Here I look among 9 crystals of three elements for one with an effective electron mass of 0.98 mₑ within 0.03 mₑ, calculating each candidate in turn with r2SCAN in GPAW.

For each candidate I already know the band gap from earlier calculations:

```
candidate                  band gap (eV)
Si3Ge2Sn (Imm2)                    0.314
HfSiO4 (I4_1md)                    3.980
AgPO3 (R-3)                        1.630
BaCO3 (R3m)                        5.189
Cd6SeS5 (Cm)                       1.427
NaTlSe2 (R-3m)                     0.453
MgWN2 (P6_3/mmc)                   1.168
HfGeO3 (cubic perovskite)          1.730
LaNbS4 (C2/c)                      0.811
```

Earlier results for crystals of three elements show that those with a larger band gap mostly have a larger effective electron mass. I use this to choose the next candidate.

First I calculate Cd6SeS5: 0.14 mₑ. To bring the value up I need a larger band gap, so I calculate BaCO3 (5.189 eV) and find 0.99 mₑ. This crystal meets the requirement, and the search ends.